In this example we ask at which biaxial strain in the (001) plane the density of Ti2Ta2Si3Ge (Pmm2) reaches 7.81 g/cm³, within 0.01 g/cm³. We answer the question with calculations using MACE-MPA-0 in MACE. The available settings are limited to 0, +1.2, +2.4 and +3.6 %, and the answer must be sought among these.

The first run, at 0 %, gives 8.05 g/cm³. The value so far is too high. We know that stretching a crystal usually lowers its density, so the next setting to try is +1.2 %. It gives 7.97 g/cm³. A linear estimate from the last two runs places the target near +3.6 %. The closest setting we can use is +3.6 %, and there the result is 7.82 g/cm³. The value agrees with the target of 7.81 g/cm³ within the tolerance, which concludes the search after three runs.